Runs with PET-MAD-S 1.6 in UPET 0.3.1 search for the strain along [100] under uniaxial stress that brings the transverse strain of Al2GaInN4 (I-4) to −0.36 %, within 0.09 %. At -2.4, -1.2, +1.2 and +2.4 % a run is possible, and at no other setting.

At −1.2 %, the first result is 0.45 %.

The value so far is too high. Since a crystal that is stretched in one direction usually shrinks across it, the next setting is +2.4 %. It gives −0.81 %.

From the last two runs, a linear estimate gives roughly +1.1 %. +1.2 % is the nearest setting on offer, and it yields −0.40 %.

Close enough to −0.36 %. The search stops after three runs.